We search for the biaxial strain in the (0001) plane that brings the volume per atom of Pt5Te3Se6S (P3m1) to 21.63 Å³ ± 0.01 Å³. All runs use rev-vdW-DF2 in VASP. Calculations can be done at -1, -0.5, 0, +0.5 and +1 % only.

The search begins at 0 %, which gives 21.51 Å³. The current result is too low. It is known that stretching a crystal usually gives it more volume. This points to +0.5 %, which gives 21.56 Å³. A linear estimate from the last two runs puts the target near +1.20 %. We run at +1 %, the closest setting, and get 21.63 Å³. The result meets the target of 21.63 Å³ within the tolerance. The search ends after three runs.